**Searching crystals that contain silicon for a crystal with a chosen band gap**

One of 10 crystals that contain silicon is wanted with a band gap of 4.80 eV, within 0.20 eV. Candidates are calculated one at a time with PBE0@PBE, using GPAW 26.7.0. All values refer to crystal structures that were relaxed beforehand with PBEsol.

The following table gives the known mean atomic mass for every candidate.

| candidate | structure | mean atomic mass (u) |
|---|---|---|
| Si3Ge3N8 | Pm | 29.59 |
| Li2SiPbO4 | P3_121 | 39.15 |
| Si2GeC | I-42d | 35.20 |
| HfSiSnO6 | P2 | 46.81 |
| SiO2 | C2 | 20.03 |
| HfSiC2 | P6_3mc | 57.65 |
| Si2Ge3Sn | Imm2 | 65.46 |
| Si2GeO6 | C2 | 24.98 |
| Hf2SiGeO8 | Pm | 48.81 |
| SiGe5 | P2_1 | 65.21 |

Earlier results for crystals that contain silicon offer a useful guide: among them, a higher mean atomic mass mostly goes with a smaller band gap. That pattern shapes the choice of which candidate to try.

The calculation begins with SiO2 and returns 8.31 eV. That is too high, so the next candidate should have a higher mean atomic mass: Li2SiPbO4, with 39.15 u. It gives 4.83 eV. That is within the tolerance, so this crystal is the one the search was looking for, found after two runs.